A target formation energy among crystals that contain zinc

One at a time, 16 crystals that contain zinc are calculated with PBE in SIESTA 5.4.2 until one shows a formation energy of -0.944 eV/atom, within 0.040 eV/atom. The following table gives the known mean atomic mass of each candidate.

\begin{tabular}{lr}
\hline
candidate & mean atomic mass (u) \\
\hline
CaZn2Ag (Heusler) & 69.68 \\
ZnRu3N (Pm-3m) & 76.52 \\
Zn4PtTe4Se (P4mm) & 104.60 \\
Zn3Cd5Te8 (Cm) & 111.19 \\
Zn2SeS (F-43m) & 60.45 \\
Na6ZnSn2 (C2/m) & 48.97 \\
ZnAlGaO4 (R3m) & 32.30 \\
Zn3CdHg2S6 (P1) & 75.17 \\
TaZnN2 (P-6m2) & 68.59 \\
Zn2TeSe (R-3m) & 84.33 \\
Zn4CuAs3 (P-6m2) & 68.73 \\
MgZnSe2 (R-3m) & 61.91 \\
ZnNiO2 (P1) & 39.02 \\
ZnRh2O4 (spinel) & 47.89 \\
Mg5ZnHg2Se4S4 (P1) & 64.51 \\
Zn2NiPd (Pmmm) & 73.97 \\
\hline
\end{tabular}

The choice is guided by earlier results for crystals that contain zinc: in these, a higher mean atomic mass mostly comes with a higher formation energy.

1. For CaZn2Ag, the first candidate, the result is -0.159 eV/atom.
2. Next, because the value is too high, comes ZnNiO2, whose mean atomic mass of 39.02 u is lower. Its result is -0.942 eV/atom.

The crystal thus meets the target within the tolerance, and the search ended.